## Biaxial strain in the (0001) plane as a means of adjusting the density of GaInN2 (R3m)

We sought the biaxial strain in the (0001) plane at which the density of GaInN2 (R3m) reaches 6.276 g/cm³, within 0.010 g/cm³, using PET-OMat-S calculations in UPET. No setting other than 0, +0.75, +1.5 and +2.25 % is accessible to the calculations.

The initial run at 0 % resulted in 6.343 g/cm³.

So far the result is too high. It is known that stretching a crystal usually lowers its density. The search therefore moves to +0.75 %. There the value is 6.272 g/cm³. This meets the tolerance. In total, the search required two runs.